Which of 13 crystals that contain cobalt has a net spin moment per atom of 1.687 μB, within 0.060 μB? The net spin moment per atom is calculated with r2SCAN in VASP, one candidate at a time. Structural relaxation was done first, with PBEsol, and the calculations here were run on the resulting structures.

Earlier calculations give the following values of density of states near the Fermi level for the candidates.

| candidate | structure | DOS within 0.2 eV of the Fermi level (states/eV per atom) |
|---|---|---|
| CoNiSi2 | Pmm2 | 0.240 |
| AlCoAg | P3m1 | 0.331 |
| Co2CuAg3 | P2/m | 0.685 |
| LaCoAsO | P4/nmm | 0.260 |
| InCo4Ge3 | R3 | 0.241 |
| Co3RuSi4 | R3 | 0.379 |
| AlCoO3 | cubic perovskite | 0.250 |
| Fe3Co2Pt | P4/mmm | 0.504 |
| ZnCo2Ni | P4/mmm | 0.711 |
| Co2Cu | CdI2 type | 0.532 |
| Mn2Co | Fmmm | 1.141 |
| FeCoB2 | P2_1/m | 0.463 |
| CrAlCo2 | Heusler | 0.598 |

In previous results for crystals that contain cobalt, the net spin moment per atom is mostly larger when the density of states near the Fermi level is higher. That trend guides which candidate to try. First calculated: CrAlCo2, giving 0.749 μB. Too low, so a higher density of states near the Fermi level is wanted next. Mn2Co, with 1.141 states/eV per atom, gives 1.685 μB. So this crystal meets the target 1.687 μB, and no further candidates need to be checked.